The runs below search 9 films with (11-20) faces that contain arsenic for one whose ionisation energy is 5.4 eV, allowing 0.1 eV either way. Each run covers one candidate and uses RPBE in GPAW. All crystal structures in this set come from an earlier relaxation with PBEsol. Previous calculations provide the band gap of each candidate. They are summarised in the table below.

```
candidate            crystal structure                    film  band gap (eV)
Al2Ga4SbAsP4(11-20)                  –  8 Å, As at the surface           1.04
Cu2AsBr(11-20)                    P3m1                   7.1 Å           0.26
B2SbAs(11-20)                      R3m                   8.9 Å           0.35
AlGa2AsP2(11-20)                  P3m1                   7.8 Å           1.25
GaInAsN(11-20)                    P3m1                   5.4 Å           0.25
In2SbAs(11-20)                    P3m1                   6.7 Å           0.77
AlAs(11-20)                   wurtzite                   8.0 Å           1.76
Mg2AsCl(11-20)                     R3m                   8.7 Å           1.03
K4ZnAs2(11-20)                    R-3m                  14.2 Å           0.48
```

Within films with (11-20) faces that contain arsenic, previous results show a link between the two properties: a larger band gap mostly means a higher ionisation energy. The next candidate is chosen with this in mind.

The search begins with In2SbAs(11-20), which gives 4.9 eV. The last result is too low, so a crystal with a larger band gap is next: Al2Ga4SbAsP4(11-20), whose band gap is 1.04 eV. It gives 5.1 eV. To bring the result up, the search picks a crystal with a larger band gap: AlGa2AsP2(11-20) (1.25 eV). It gives 5.2 eV. By a linear estimate from the last two results, the target corresponds to a band gap near 1.67 eV. The closest remaining candidate is AlAs(11-20) (1.76 eV), which yields 5.3 eV. This is the crystal that was looked for, found after four runs.